The task is to pick from 11 crystals of space group Fm-3m the one whose effective electron mass is 0.36 mₑ, to within 0.02 mₑ. Each candidate in turn is calculated with r2SCAN, using GPAW. The band gap of every candidate is known from earlier calculations. The table lists them.

| candidate | band gap (eV) |
|---|---|
| TiGe2SnO6 | 2.2 |
| Na3YBr6 | 3.8 |
| Cs2AgSbCl6 | 1.6 |
| KYSn2O6 | 2.7 |
| RbKCa2F6 | 7.2 |
| Na3TlF6 | 4.2 |
| Cs2TeI6 | 1.6 |
| Ba2MgWO6 | 3.3 |
| Sr2TiPbO6 | 2.4 |
| K2NaAlF6 | 8.2 |
| Li2AgSbBr6 | 1.0 |

A guide for crystals of space group Fm-3m: when the band gap is larger, the effective electron mass is mostly larger. Earlier results show this. First comes Na3TlF6, with a result of 0.66 mₑ. The value is too high. Next comes Cs2AgSbCl6, whose band gap is smaller, at 1.6 eV. It gives 0.36 mₑ. This crystal fits. No further candidate is needed.